We want to find the strain along [0001] under uniaxial stress at which LaAlO3 (R-3c) has a volume per atom of 11.04 Å³, to within 0.01 Å³. The calculations are done with SevenNet-l3i5+D3(BJ) in SevenNet. The runs can only be carried out at the following settings: 0, +1, +2 and +3 %.

Run 1 is made at 0 %. Result: 10.91 Å³.

Known from physics: stretching a crystal usually gives it more volume. With the current value too low, the search moves to +2 % and obtains 11.04 Å³. This lies within the tolerance around the target of 11.04 Å³, so the search ends after two runs.